**Screening crystals that contain rhodium for a target minimum direct gap**

We looked for a crystal with a minimum direct gap of 1.03 eV, within 0.02 eV, among 9 crystals that contain rhodium. Each candidate was calculated in turn with PBEsol in SIESTA. The table below lists the mean nearest-neighbour distance of the candidates, taken from earlier calculations.

| candidate | structure | mean nearest-neighbour distance (Å) |
|---|---|---|
| LiRhO2 | R-3m | 2.085 |
| NbRhO4 | I4_1md | 1.955 |
| NaRhO2 | R-3m | 2.143 |
| ZnRh2O4 | spinel | 2.011 |
| TaRhO4 | I4_1md | 1.961 |
| CdRh2O4 | spinel | 2.063 |
| Rb2LiRhCl6 | P-3m1 | 2.576 |
| MgRh2O4 | spinel | 2.031 |
| Rh2O3 | R-3c | 2.025 |

Among crystals that contain rhodium, a larger mean nearest-neighbour distance had mostly gone with a larger minimum direct gap in earlier results. The choice of candidates followed this trend.

1. The search began with NbRhO4, which gave 0.83 eV.
2. As the value was below the target, LiRhO2 was calculated next, having a larger mean nearest-neighbour distance, 2.085 Å. It gave 1.37 eV.
3. By a linear estimate through the last two results, the target lay at a mean nearest-neighbour distance of about 2.003 Å. Of those not yet calculated, ZnRh2O4, at 2.011 Å, came closest. It gave 0.86 eV.
4. A linear estimate from the last two results placed the target near a mean nearest-neighbour distance of 2.036 Å. The closest remaining candidate was MgRh2O4, with 2.031 Å, which gave 1.02 eV.

This crystal matched the target, and the search was complete after four runs.